Adjustment of biaxial strain in the (0001) plane toward a set in-plane stress for NbMnSi (P-62m)

At which biaxial strain in the (0001) plane does the in-plane stress of NbMnSi (P-62m) come to 6.74 GPa, within 0.70 GPa? This was answered with PBEsol calculations in VASP. Runs were possible only at -3, -1.5, +1.5 and +3 %.

Run 1 was made at +1.5 % and gave 3.95 GPa. The value so far was too low. Since more stretching needs more tensile stress, the next run used +3 %, which gave 6.92 GPa. The tolerance was met at this point, and the search for 6.74 GPa was complete. Interpolated between runs, the setting for exactly 6.74 GPa was about +2.91 %.